### Finding the biaxial strain in the (001) plane that gives SrCaTi2O6 (P4mm) a target mean nearest-neighbour distance

At which biaxial strain in the (001) plane does the mean nearest-neighbour distance of SrCaTi2O6 (P4mm) reach 2.06 Å, within 0.01 Å? Answered by MACE-MPA-0 calculations in MACE 0.3.16. Settings other than 0, +1.2, +2.4 and +3.6 % cannot be run.

Start at 0 %, giving 2.04 Å. The result so far is too low, and stretching a crystal usually moves its atoms apart. +2.4 % is therefore next and gives 2.08 Å. The last two points, joined by a straight line, give about +1.2 %. Closest available is +1.2 %, giving 2.06 Å. This is within tolerance, and the search ends after three runs.